Calculations with PBE in SIESTA 5.4.2 are made for one candidate at a time, to find which of 8 films that contain antimony has a maximum atomic spin moment of 1.91 μB within 0.05 μB. The crystal structures had been relaxed beforehand with PBEsol.

The table below lists the density of states near the Fermi level of the candidates as known from earlier calculations.

```
candidate          crystal structure                     film  DOS within 0.2 eV of the Fermi level (states/eV per atom)
Mn2NiAuSb2(11-20)                R3m                    6.4 Å                                                      0.497
FeSb(10-10)                NiAs type                   13.7 Å                                                      1.123
MnSb(11-20)                NiAs type                    4.0 Å                                                      0.614
MnNiSb2(11-20)                     –   8 Å, Ni at the surface                                                      0.743
Ba3Mn6Sb2P4(101)                   –  11 Å, Sb at the surface                                                      0.692
CrSb2(001)                      Pnnm                    4.7 Å                                                      0.457
TiMnSb2(11-20)                     –   8 Å, Ti at the surface                                                      0.785
MnPtSb2(11-20)                     –   8 Å, Pt at the surface                                                      0.573
```

The choice is guided by earlier results for films that contain antimony, in which those with a higher density of states near the Fermi level mostly have a smaller maximum atomic spin moment. The search starts with TiMnSb2(11-20), giving 3.02 μB. Since the target has been exceeded, FeSb(10-10) is chosen for its higher density of states near the Fermi level of 1.123 states/eV per atom, and it gives 1.88 μB. This crystal matches the target of 1.91 μB, and the search is stopped.